Finding the strain along [001] under uniaxial stress that gives MgSc2S4 (spinel) a chosen volume per atom

At which strain along [001] under uniaxial stress does the volume per atom of MgSc2S4 (spinel) reach 21.555 Å³, within 0.010 Å³? Calculations with PET-MAD-S 1.6 in UPET answer this. We are restricted to the settings -1.5, 0, +1.5 and +3 %, since these are the only ones for which calculations can be run.

The first run, at 0 %, gives 21.645 Å³.

It helps here to recall that stretching a crystal usually gives it more volume. The value obtained so far is too high, so the next run uses -1.5 %, on the side this indicates, and yields 21.557 Å³. This is close enough to the target, and no further run is needed.